At which pressure does the minimum direct gap of BaSeO4 (F-43m) come to 3.580 eV, within 0.010 eV? This is answered by PBEsol calculations carried out in Quantum ESPRESSO. Only 0, 2.5, 5, 7.5 and 10 GPa are supported as settings for new runs.

At 0 GPa, a value of 3.469 eV is obtained. With the end of the range already tried and found too low, the remaining settings all lay on one side. Of these, 5 GPa was chosen next. It gave 3.581 eV.

This is within the tolerance, and the search ends. From interpolation between the runs, about 4.96 GPa would give exactly 3.580 eV.